Search among films with (110) faces for a given ionisation energy

This search looks for an ionisation energy of 8.0 eV, within 0.1 eV, among 9 films with (110) faces. Each candidate is calculated in turn, using LDA in SIESTA. Before these calculations, all structures had been relaxed with PBEsol.

For each candidate, the band gap is known from earlier calculations. The table shows these values.

```
candidate     crystal structure    film  band gap (eV)
HfTiSe4(110)           I4_1/amd  12.5 Å           0.72
MgV2O6(110)                C2/m   6.5 Å           2.49
ScInN2(110)              P4/mmm   9.1 Å           0.15
Na2PS3(110)                C2/m  11.1 Å           2.75
CsKSiF6(110)              F-43m  12.1 Å           6.77
GaSb(110)           zinc blende  17.3 Å           0.43
ZrHfO4(110)              I4_1/a   5.4 Å           2.81
HfSiO4(110)            I4_1/amd   7.0 Å           4.15
SiGeO4(110)              C222_1  10.0 Å           3.68
```

The search relies on a rule for films with (110) faces. From earlier results, those with a larger band gap mostly show a higher ionisation energy. First we calculate ScInN2(110). The ionisation energy is 4.1 eV. Too low. We pick a candidate with a larger band gap, HfSiO4(110) (4.15 eV). The result is 8.1 eV. This is the one that was looked for. The search stops after two runs.